## Selecting from crystals of three elements by minimum direct gap

We calculate the minimum direct gap of 9 crystals of three elements one after another, with rSCAN in GPAW, until one lands within 0.03 eV of 1.51 eV. Structure relaxation precedes these calculations and uses rev-vdW-DF2. The following list shows the mean atomic mass, known for all candidates.

```
candidate	mean atomic mass (u)
GeSiC2 (P-6m2)	31
Ge3SnS4 (Pm)	58
MoTeSe (P-6m2)	101
W3MoS8 (P-6m2)	75
Pb2SeS (Amm2)	131
GeSnSe2 (Pmc2_1)	87
GeSnO2 (Cm)	56
LiSbO2 (P4mm)	40
BePbS2 (P3m1)	70
```

Earlier results on crystals of three elements guide the selection. Where the mean atomic mass is higher, the minimum direct gap is mostly smaller. The candidate GeSiC2 goes first and gives 1.85 eV. That is too high, so the next candidate has a higher mean atomic mass: GeSnO2, at 56 u. It gives 2.18 eV. For GeSnO2, the value moves the wrong way. The mean atomic mass alone does not settle the outcome. Since the value is too high, we choose MoTeSe, whose mean atomic mass is higher at 101 u. Its result is 0.56 eV. By a straight line through the last two results, the target lies near a mean atomic mass of 75 u. Closest among those left is W3MoS8 with 75 u, and it gives 1.53 eV. This crystal is the one the search looks for, and the search ends after four runs.